We want the biaxial strain in the (0001) plane at which MgZn4Cd3O8 (P3m1) has a density of 5.93 g/cm³, to within 0.01 g/cm³. The runs below use PBEsol in VASP 6.6.1. Keep in mind that the calculations are available at -2, -1, 0, +1 and +2 % and at no other settings.

We start at 0 %. This gives 5.82 g/cm³. The current value is too low, and stretching a crystal usually lowers its density. This points to -2 % as the next setting. The run gives 5.93 g/cm³. This is acceptably close to the target of 5.93 g/cm³, so the search is complete.